### Finding the biaxial strain in the (001) plane that gives Ge2N2O (Cmc2_1) a chosen mean nearest-neighbour distance

For Ge2N2O (Cmc2_1), the mean nearest-neighbour distance depends on the biaxial strain in the (001) plane. The search seeks a mean nearest-neighbour distance of 1.8114 Å, within 0.0005 Å. The calculations use UPET with PET-OMat-S. The possible settings are -1.6, -0.8, 0, +0.8 and +1.6 %. Values between them were not calculated.

The first run, at 0 %, gives 1.8045 Å. The last result was too low. In general, stretching a crystal usually moves its atoms apart. This led to +0.8 % as the next setting, with a result of 1.8080 Å.

A linear estimate from the last two runs puts the target near +1.58 %. The closest setting is +1.6 %, which gives 1.8116 Å. The value is within the tolerance of the target, so the search stopped.